Goal: a transverse strain of 0.6 % (tolerance 0.1 %) for Ti3Al2Ni3 (Pm), by adjusting the strain along [001] under uniaxial stress. Method: MEAM in LAMMPS 22 Jul 2025. The available settings are limited to -2, -1, +1 and +2 %, and I have no runs at any other value.

The first run, at +2 %, gave -0.6 %.

The value so far is too low. Since a crystal that is stretched in one direction usually shrinks across it, I moved to +1 %, which gave -0.3 %.

A straight line through the last two runs reaches the target at about -2.0 %. The nearest available setting is -2 %, which gave 0.6 %.

The result lies within the tolerance of the target, so no further runs are needed.